Identifying which of the crystals of space group Im-3m that contain silver meets a set entropy at 298 K

Calculations with PBEsol in VASP were run on one candidate at a time to find which of 8 crystals of space group Im-3m that contain silver had an entropy at 298 K of 40.9 J/(K·mol of atoms), within 0.1 J/(K·mol of atoms).

For each candidate, volume per atom was available from earlier calculations and is shown here.

| candidate | volume per atom (Å³) |
|---|---|
| Mg4TlAg3 | 18.89 |
| Mg4Ag3Au | 17.53 |
| Mg4AgAu3 | 17.31 |
| Sc4Cu3Ag | 17.35 |
| Sc4Ag3Rh | 18.47 |
| YSc3Ag4 | 20.28 |
| Sc4AgRh3 | 16.90 |
| Mg3CdAg4 | 17.79 |

Earlier results for crystals of space group Im-3m that contain silver showed that those with a larger volume per atom mostly had a higher entropy at 298 K. This guided the choice of candidates. For the first candidate, Mg4AgAu3, the calculated entropy at 298 K was 39.4 J/(K·mol of atoms). Being too low, the value called for a crystal with a larger volume per atom. Mg3CdAg4, at 17.79 Å³, was chosen and gave 39.6 J/(K·mol of atoms). The result was below the target, so the next candidate had a larger volume per atom. This was Sc4Ag3Rh (18.47 Å³), which gave 40.2 J/(K·mol of atoms). A straight line through the last two results gave about 19.26 Å³ for the volume per atom at the target. The candidate left closest to this was Mg4TlAg3, at 18.89 Å³, and it gave 40.9 J/(K·mol of atoms). Mg4TlAg3 reached the target of 40.9 J/(K·mol of atoms) with a result of 40.9 J/(K·mol of atoms).